# A search over the pressure for a chosen lattice parameter c of Sc2SiGeO7 (Cm)

For Sc2SiGeO7 (Cm), the goal is a lattice parameter c of 4.832 Å within 0.006 Å, and MACE-MPA-0 calculations in MACE are used to find the pressure that achieves it. Because the runs could be performed only at 0, 4, 8 and 12 GPa, the search for the wanted value is restricted to these settings.

Starting at 0 GPa, the calculation returns 4.875 Å. The value so far was too high. Because pressure usually shortens the lattice parameters, the next run used 8 GPa, which gave 4.794 Å. Drawing a straight line through the last two results places the target near 4.2 GPa. The run at 4 GPa, the nearest possible setting, gives 4.833 Å. The result falls within the tolerance, which ends the search after three runs.